### Finding the biaxial strain in the (001) plane that gives WMoSi3Ge (Pm) a chosen volume per atom

In this search, the setting that changes is the biaxial strain in the (001) plane, and the goal is a volume per atom of 13.49 Å³ for WMoSi3Ge (Pm), within 0.04 Å³. All runs use PBEsol in VASP. It helps to keep in mind that the calculations cover just -2, -1, 0, +1 and +2 %, and nothing beyond these settings.

We begin at 0 %, which gives 13.72 Å³. With the current result too high, physics offers a clear hint: stretching a crystal usually gives it more volume. Following that hint, the search moves to −1 %, which gives 13.50 Å³. This result is within the tolerance, which brings the search to an end.